It is to be found which of 10 crystals of the CsCl type that contain cobalt reaches a shear modulus of 101.9 GPa to within 3.0 GPa. For this, PET-OMat-S calculations in UPET 0.3.1 are run on one candidate at a time. Values of formation energy from earlier calculations are given below for each candidate.

```
candidate  formation energy (eV/atom)
AlCo                           -0.608
CoGe                           -0.025
CoSn                            0.137
TiCo                           -0.396
InCo                            0.132
GaCo                           -0.269
MnCo                           -0.062
FeCo                           -0.059
HfCo                           -0.400
ZnCo                            0.035
```

Earlier results for crystals of the CsCl type that contain cobalt show that those with a higher formation energy mostly have a lower shear modulus. This trend is used to guide the choice of candidates.

A first calculation was made for TiCo, giving 62.0 GPa. Since the result was too low, AlCo was chosen next for its lower formation energy of -0.608 eV/atom. A value of 101.8 GPa was obtained. The target of 101.9 GPa is met by this crystal, so the search is ended here.